This section concerns the biaxial strain in the (110) plane needed for the density of ZnAl2Se4 (I-42m) to reach 4.23 g/cm³, within a tolerance of 0.01 g/cm³. I ran r2SCAN calculations in the unnamed code at successive settings. Calculations can be carried out only at the following settings: -2, -1, 0, +1 and +2 %.

My first run used 0 % and gave a value of 4.30 g/cm³. Given that stretching a crystal usually lowers its density, and that the value so far was too high, the appropriate next setting was +2 %. At this setting I found 4.16 g/cm³. The last two runs, joined by a straight line, point to about +1.0 %. At +1 %, the closest available setting, I obtained 4.23 g/cm³. The result agrees with the target within the tolerance, and the search was complete after three runs.

Below, each of the runs described above appears in the order in which I performed it.

| strain (%) | density (g/cm³) |
|---|---|
| 0 | 4.30 |
| 2 | 4.16 |
| 1 | 4.23 |